Search over biaxial strain in the (100) plane for a target density in CaCeZr2O7 (Imma)

At which biaxial strain in the (100) plane does the density of CaCeZr2O7 (Imma) come to 5.336 g/cm³, within 0.020 g/cm³? The question was answered with PBE calculations carried out in VASP. Runs are available at -1.5, 0, +1.5 and +3 % and at no other settings, which means the setting in question can only be one of these.

The first run, at 0 %, gives 5.234 g/cm³.
It is known that stretching a crystal usually lowers its density. With the current value too low, this pointed the search toward -1.5 %, and the run there gave 5.339 g/cm³.
This satisfies the tolerance, and the search is complete.
An interpolation between the runs places the exact value of 5.336 g/cm³ at roughly -1.46 %.